### Selecting a crystal by ionisation energy among films with (11-20) faces

Task: among 16 films with (11-20) faces, find one with an ionisation energy of 6.6 eV (tolerance 0.1 eV). Method: PBE, in Quantum ESPRESSO, one candidate per run. Band gap of the candidates, from earlier calculations:

| candidate | crystal structure | film | band gap (eV) |
|---|---|---|---|
| CdPbSeS(11-20) | R3m | 8.3 Å | 1.460 |
| Al3Ga2As5(11-20) | R3m | 8.1 Å | 1.102 |
| ScGaO3(11-20) | R-3 | 10.4 Å | 3.083 |
| Zn2Hg2SeS3(11-20) | P3m1 | 6.1 Å | 1.593 |
| ZnSe(11-20) | wurtzite | 8.1 Å | 2.065 |
| Ca2HN(11-20) | P-3m1 | 5.3 Å | 0.728 |
| GaAlN2(11-20) | – | 8 Å, Ga at the surface | 2.054 |
| CaBe2CS(11-20) | P3m1 | 5.1 Å | 1.262 |
| TiSiC2(11-20) | P3m1 | 6.4 Å | 0.883 |
| Cd5Se2S3(11-20) | R3m | 4.3 Å | 1.987 |
| Pb3Se2S(11-20) | P-3m1 | 8.7 Å | 1.257 |
| CdHgAsI(11-20) | R3m | 6.9 Å | 1.495 |
| AlAgO2(11-20) | R-3m | 4.4 Å | 1.484 |
| GaInBi2(11-20) | P3m1 | 9.4 Å | 0.435 |
| Al3In2SbAs4(11-20) | R3m | 8.5 Å | 1.123 |
| MgZnO2(11-20) | R3m | 4.9 Å | 2.043 |

Trend for films with (11-20) faces from earlier results: larger band gap, mostly higher ionisation energy. The candidates are chosen accordingly.

Starting with ZnSe(11-20), the ionisation energy comes out as 5.9 eV.

The result falls short of the target. Next: ScGaO3(11-20), whose band gap is larger (3.083 eV). Result: 6.6 eV.

This meets the target of 6.6 eV, so the search ends with this crystal.